We calculate the ionisation energy of 13 films with (11-20) faces one by one with HSEsol in VASP until one reaches 7.70 eV within 0.10 eV. These calculations start from structures that we relax beforehand with PBE. Earlier calculations give the band gap for each candidate, as the table lists.

| candidate | crystal structure | film | band gap (eV) |
|---|---|---|---|
| In2SbAs(11-20) | P3m1 | 9.1 Å | 1.37 |
| YAlO3(11-20) | R-3c | 10.6 Å | 5.50 |
| HgSnPN(11-20) | P3m1 | 7.9 Å | 1.27 |
| AlIn2AsP2(11-20) | P3m1 | 6.2 Å | 1.26 |
| InN(11-20) | wurtzite | 9.0 Å | 1.09 |
| NaAuTe(11-20) | P6_3/mmc | 4.7 Å | 1.20 |
| AlInSbP(11-20) | P3m1 | 8.6 Å | 1.83 |
| NaCrSe2(11-20) | R-3m | 7.6 Å | 0.99 |
| MgCdSe2(11-20) | P3m1 | 8.6 Å | 2.90 |
| Al2InP3(11-20) | P3m1 | 8.0 Å | 2.09 |
| BaYbPBr(11-20) | R3m | 8.9 Å | 1.83 |
| GeSn2Te2Se(11-20) | P3m1 | 6.5 Å | 0.93 |
| B2SbAs(11-20) | P3m1 | 7.1 Å | 1.42 |

The search relies on earlier results for films with (11-20) faces, in which a larger band gap mostly comes with a higher ionisation energy.

First we calculate NaAuTe(11-20) and obtain 4.11 eV. To bring the value up, we take YAlO3(11-20), a crystal with a larger band gap of 5.50 eV. The result is 7.65 eV. With this result the crystal matches 7.70 eV, and the search stops after two runs.